At which strain along [001] under uniaxial stress does the density of Bi2SeO2 (I4/mmm) reach 9.73 g/cm³, within 0.01 g/cm³? Calculations with PBEsol in VASP answer this. Results can be obtained at -2.4, -1.6, -0.8 and 0 % only.

The first run is at 0 % and gives 9.63 g/cm³.

So far the value is too low. It is known that stretching a crystal usually lowers its density. This points to −0.8 % as the next setting. The result is 9.68 g/cm³.

A linear estimate from the last two runs puts the target at about −1.60 %. The closest setting on offer is −1.6 %. It gives 9.73 g/cm³.

This is within the tolerance. The search ends.